# The volume per atom of crystals that contain boron: a targeted search

Calculations with SevenNet-l3i5 in SevenNet 0.13.0 are used to identify which of 15 crystals that contain boron has a volume per atom of 12.1 Å³, within 0.6 Å³. The candidates are treated one at a time. The table below lists the candidates together with their mean atomic masses, which are already known.

| candidate | mean atomic mass (u) |
|---|---|
| GdCo3B2 (P6/mmm) | 59 |
| Cd3BN3 (P4/mmm) | 56 |
| Ge2BC2 (I4/mmm) | 36 |
| B7PN6 (I-4m2) | 14 |
| Sc2BN3 (P6_3mc) | 24 |
| BaMgBO3F (P-6) | 34 |
| Al3BAs4 (R3m) | 49 |
| Al3BSb4 (R3m) | 72 |
| MnFeB8 (P2/m) | 20 |
| B4PN3 (P-43m) | 15 |
| Ti3VMn4B4 (Amm2) | 38 |
| Mn2InB2 (Cmmm) | 49 |
| K3Nb3B2O12 (P31m) | 30 |
| AlGa2BAs2N2 (Pc) | 44 |
| BSb (zinc blende) | 66 |

Earlier results for crystals that contain boron show that those with a higher mean atomic mass mostly have a larger volume per atom. This guides the choice of candidates. For AlGa2BAs2N2, the first candidate, the calculated volume per atom is 15.0 Å³. The result lies above the target. Moving to a lower mean atomic mass, the next candidate is BaMgBO3F, at 34 u, and it gives 14.0 Å³. A straight line through the last two results puts the target at a mean atomic mass of about 15 u. Of those left, B4PN3 comes nearest (15 u), and it gives 7.0 Å³. A straight line through the last two results puts the target at a mean atomic mass of about 29 u. K3Nb3B2O12 comes nearest among those left, at 30 u. It gives 13.9 Å³. A straight line through the last two results puts the target at a mean atomic mass of about 26 u. Of the remaining candidates, Sc2BN3 comes nearest (24 u), and it gives 11.8 Å³. This crystal is therefore the one sought, and the search ends.